Using VASP with PBEsol, runs at several values of the strain along [111] under uniaxial stress are made until the mean nearest-neighbour distance of FeNi6Pt (Fm-3m) is within 0.0030 Å of 2.4867 Å. Runs are available only at the following settings: -4.5, -3, -1.5 and 0 %.

Starting at -3 %, the calculation gives 2.4671 Å. Going to 0 % is the natural next step, because the value is too low and stretching a crystal usually moves its atoms apart. The run at 0 % gives 2.5101 Å. Drawing a straight line through the last two results puts the target near -1.6 %. The closest setting on offer is -1.5 %, and it gives 2.4883 Å. That falls within the tolerance, which completes the search in three runs.